The target is an electron affinity of 3.5 eV, within 0.1 eV, among 8 sheets that contain tellurium. Calculations with LDA in CP2K were done for one candidate at a time.

Values of the band gap from earlier calculations are available for all the candidates and are listed in the table.

| candidate | form | band gap (eV) |
|---|---|---|
| Ge2TeS | single layer | 0.92 |
| MnBi2Te4 | single layer | 0.60 |
| Bi4Te3S3 | 2 layers | 0.31 |
| MnBi2Te2Se2 | single layer | 0.49 |
| CrGeTe3 | 2 layers | 0.32 |
| Bi3SbTe3Se3 | single layer | 0.46 |
| Sc2TeSeS | single layer | 0.89 |
| GeSn3TeSe4S3 | single layer | 0.28 |

Among sheets that contain tellurium, previous results show that the electron affinity is mostly smaller where the band gap is larger, so the choice was guided by the band gap. The first candidate is GeSn3TeSe4S3, and its electron affinity comes out as 5.7 eV. Since the result is too high, I moved to Ge2TeS, whose band gap is larger at 0.92 eV, and this gives 3.5 eV. Since this is within the tolerance, the search ended here with the crystal that was being looked for, having needed two runs.